### Finding the biaxial strain in the (010) plane for a target mean nearest-neighbour distance in NbW3Te4S4 (Pm)

At which biaxial strain in the (010) plane does the mean nearest-neighbour distance of NbW3Te4S4 (Pm) come to 2.5326 Å, within 0.0006 Å? This is answered with calculations in the unnamed plane-wave code, using r2SCAN+D3(BJ). The only settings that can be computed are -2.4, -1.2, 0, +1.2 and +2.4 %.

We begin with a run at 0 %. This gives 2.5361 Å. At this point the value is too high. The relevant fact is that stretching a crystal usually moves its atoms apart. This points to -1.2 % as the next setting. The run gives 2.5329 Å. This value is close enough to 2.5326 Å. The search ends after two runs.